The share of O replaced by N at which Si2GeO6 (C2) reaches a target lattice parameter c

We search for the share of O replaced by N that sets the lattice parameter c of Si2GeO6 (C2) to 5.6055 Å within 0.0020 Å. Each run uses PBE in the unnamed code. Calculations are available only at 0, 2.78, 4.17 and 16.67 %.

At 4.17 %, the first calculation yields 5.5796 Å. This value is too low. One run does not show the direction, so we try 2.78 %. It gives 5.5776 Å. The last step went the wrong way. We move to the other side, to 16.67 %. It gives 5.6045 Å. The target, 5.6055 Å, is thus met within the tolerance. In total the search took three runs.